Let us find the biaxial strain in the (001) plane at which BeO (P4_2/mnm) reaches a density of 2.861 g/cm³, to within 0.009 g/cm³. We try settings one at a time, calculating each with SIESTA 5.4.2 at the PBEsol+D3 level. Only the settings -2, -1, 0, +1 and +2 % are open to us, so we work with these.

Our first try is at 0 %, and it comes out at 2.929 g/cm³. The value so far is too high. Since stretching a crystal usually lowers its density, the next setting should be +2 %. It gives 2.838 g/cm³.

The results at 0 % and +2 % lie on either side of the target. A run at +1 %, between them, gives 2.883 g/cm³. The target of 2.861 g/cm³ lies between the results for +1 % and +2 %, which are neighbours among the available settings, but neither result is within the tolerance. The closest is +1 %, with 2.883 g/cm³. A straight line between the two results would reach the target at about +1.5 %.